# LuNiSb (half-Heusler): finding the share of Lu replaced by Y that gives a wanted mean nearest-neighbour distance

The question is which share of Lu replaced by Y gives LuNiSb (half-Heusler) a mean nearest-neighbour distance of 2.6440 Å, within 0.0020 Å. It was answered by calculations with LDA in GPAW. Calculations are available only at the following settings: 0, 25, 50, 75 and 100 %.

The search begins at 100 %, which gives 2.6846 Å. The first run sat at one end of the available settings and its value came out too high. That leaves only the settings on one side, so the next run uses 75 %, which gives 2.6673 Å.

A straight line through the last two runs reaches the target at about 41 %. The nearest available setting is 50 %, which gives 2.6600 Å. The change went the right way but too little. Pushing on to 0 % gives 2.6437 Å. The run at 0 % gives 2.6437 Å, which lies within tolerance of the target, so the search stops after four runs.